### Picking a crystal with a set minimum direct gap from crystals that contain aluminium

The question is which of 13 crystals that contain aluminium has a minimum direct gap of 1.6 eV, within 0.1 eV. To answer it, the minimum direct gap is calculated with r2SCAN+rVV10 in VASP, one candidate after the other. The structures used here come from an earlier relaxation with rev-vdW-DF2.

Each candidate is listed here with its mean atomic mass, which needs no new calculation.

```
candidate  structure  mean atomic mass (u)
YAlBN3          Cmcm                 28.12
AlB5As6           Pm                 44.21
AlBN2          P-62m                 16.45
YAlB2N4         P3m1                 24.19
AlInBN3         Cmcm                 32.44
ScAlBN3         Cmcm                 20.79
AlB3N4         P-6m2                 14.43
Al3B5N8           Pm                 15.44
AlBN2          P-3m1                 16.45
AlB3P2N2        Pmm2                 18.67
Al2PN          P-6m2                 24.74
AlBN2           Pmmn                 16.45
Al2B3N5         Fmm2                 15.64
```

The choice here is guided by earlier results for crystals that contain aluminium: a higher mean atomic mass mostly comes with a smaller minimum direct gap.

Calculating AlB5As6 first gives a minimum direct gap of 0.9 eV. This is too low, so a crystal with a lower mean atomic mass is tried next: AlInBN3, whose mean atomic mass is 32.44 u. It gives 1.6 eV. With this result, the search has found its crystal after two runs.